## HfTi3N4 (Cmmm): finding the biaxial strain in the (001) plane that gives the wanted density

This page records a search for the biaxial strain in the (001) plane that brings the density of HfTi3N4 (Cmmm) to 7.750 g/cm³ (tolerance 0.020 g/cm³), using PET-OMAD-S in UPET. Runs are possible at -1, 0, +1 and +2 % and at no other settings.

Starting at 0 %, I get 7.960 g/cm³. The result so far is too high. Since stretching a crystal usually lowers its density, I moved to +2 %, which gives 7.753 g/cm³. The target of 7.750 g/cm³ is met within the tolerance, and the search stops.